# Which of the films with (001) faces comes closest to the wanted ionisation energy

This page tracks a search through 10 films with (001) faces for an ionisation energy of 6.30 eV within 0.10 eV, with each candidate calculated separately in GPAW at the PBEsol level. For each candidate, the band gap is known from earlier work, and the table below summarises it.

```
candidate      crystal structure                    film  band gap (eV)
MgTa2O6(001)            P4_2/mnm                  13.8 Å            2.7
CaSO4(001)                  Cmcm                  14.0 Å            5.6
TeO2(001)               P4_12_12                   7.4 Å            3.3
SiO2(001)               P4_12_12                   8.7 Å            3.6
AlHO2(001)                  Pa-3                   9.5 Å            4.3
Rb2CaH3F(001)                  –  15 Å, F at the surface            3.0
Mg2PbSe3(001)                  –  9 Å, Mg at the surface            0.3
LaBiO4(001)                 C2/c                  10.3 Å            0.7
TaSeN(001)                P2_1/c                   5.6 Å            0.3
Mg2ZnO3(001)              I4/mmm                  12.7 Å            2.2
```

Among films with (001) faces, a larger band gap has mostly gone together with a higher ionisation energy in earlier results. We use this to choose the next candidate.

Starting with Mg2ZnO3(001), the ionisation energy is 4.52 eV. Because the result is too low, we choose AlHO2(001) next, whose band gap of 4.3 eV is larger. Its value is 7.00 eV. Drawing a straight line through the two latest results suggests a band gap of roughly 3.7 eV. The closest remaining crystal is SiO2(001), at 3.6 eV, which yields 8.12 eV. The result for SiO2(001) moved away from the target, against the rule of thumb, so the band gap is clearly not all that counts. The search continues. Because the result is too high, we choose Rb2CaH3F(001) next, whose band gap of 3.0 eV is smaller. Its value is 3.66 eV. A straight line through the last two results puts the target at a band gap of about 3.4 eV. Of the remaining candidates, TeO2(001) comes nearest with 3.3 eV, and it gives 6.24 eV. This crystal therefore fulfils the search, which ends after five runs.